I wanted to find out which of 8 films with (11-20) faces that contain arsenic had an ionisation energy of 5.1 eV, within 0.1 eV. The candidates were calculated one at a time with MS2 in GPAW 26.7.0. All crystals had first been relaxed with PBE, and these structures were then used for the calculations.

From earlier calculations, the band gap of every candidate was already known. These values are listed below.

```json
[
  {"candidate": "AlInAs2(11-20)", "crystal structure": "R3m", "film": "8.4 Å", "band gap (eV)": 1.43},
  {"candidate": "GaAlAs2(11-20)", "crystal structure": "R3m", "film": "4.1 Å", "band gap (eV)": 1.99},
  {"candidate": "GaInAs2(11-20)", "crystal structure": "R3m", "film": "4.2 Å", "band gap (eV)": 1.72},
  {"candidate": "CaGa2As2(11-20)", "crystal structure": "R-3m", "film": "4.0 Å", "band gap (eV)": 1.22},
  {"candidate": "Al2AsP(11-20)", "crystal structure": "R3m", "film": "17.9 Å", "band gap (eV)": 1.34},
  {"candidate": "GaInSbAs(11-20)", "crystal structure": "P3m1", "film": "6.6 Å", "band gap (eV)": 0.80},
  {"candidate": "AlAs(11-20)", "crystal structure": "wurtzite", "film": "16.2 Å", "band gap (eV)": 1.86},
  {"candidate": "Ga3SbAsP(11-20)", "crystal structure": "P3m1", "film": "6.2 Å", "band gap (eV)": 0.44}
]
```

Earlier results showed a trend for films with (11-20) faces that contain arsenic: those with a larger band gap mostly had a higher ionisation energy. This guided which candidate was tried.

The search began with Al2AsP(11-20). Its ionisation energy came out as 5.7 eV. The value was too high. The next candidate therefore had a smaller band gap: GaInSbAs(11-20), with 0.80 eV, which gave 5.2 eV. This crystal was therefore the one sought, found after two runs.